We look for a band gap of 2.253 eV, within 0.100 eV, among 12 crystals of four elements. Each candidate is calculated in turn with r2SCAN in GPAW 26.7.0.

The formation energy of each candidate is known from earlier calculations:

```json
[
  {"candidate": "CsPbI2Cl", "structure": "P4/mmm", "formation energy (eV/atom)": -1.461},
  {"candidate": "Ti2Mo2Si5Ge3", "structure": "Amm2", "formation energy (eV/atom)": -0.295},
  {"candidate": "MgSc2SnO6", "structure": "Imm2", "formation energy (eV/atom)": -2.901},
  {"candidate": "LaLuAl2O6", "structure": "P-3m1", "formation energy (eV/atom)": -3.374},
  {"candidate": "Ni2Ru2SiGe3", "structure": "Pm", "formation energy (eV/atom)": -0.329},
  {"candidate": "GaIn3Te2Se2", "structure": "F222", "formation energy (eV/atom)": -0.395},
  {"candidate": "ZrHf2TiO8", "structure": "Pmmm", "formation energy (eV/atom)": -3.595},
  {"candidate": "CsSnIBr2", "structure": "P4/mmm", "formation energy (eV/atom)": -1.371},
  {"candidate": "ZrHf2NbO8", "structure": "P2", "formation energy (eV/atom)": -3.437},
  {"candidate": "Zn3CdTe2S2", "structure": "P3m1", "formation energy (eV/atom)": -0.642},
  {"candidate": "SiSnPb2As4", "structure": "I-4", "formation energy (eV/atom)": 0.011},
  {"candidate": "Zn2PHSe5", "structure": "P-1", "formation energy (eV/atom)": -0.351}
]
```

Among crystals of four elements, a higher formation energy has mostly gone with a smaller band gap in earlier results. The search uses this to pick candidates.

The first candidate is ZrHf2TiO8, with a band gap of 2.588 eV. Since the value lies above the target, we take LaLuAl2O6, whose formation energy is higher at -3.374 eV/atom. Its result is 3.981 eV. The calculation for LaLuAl2O6 moved away from the target. The formation energy does not decide everything, and the search continues from here. Since the value lies above the target, we take CsPbI2Cl, whose formation energy is higher at -1.461 eV/atom. Its result is 1.726 eV. Below the target. Next is MgSc2SnO6, with a formation energy of -2.901 eV/atom, which is lower. The calculation gives 2.186 eV. The result is within the tolerance. This is the crystal we were searching for.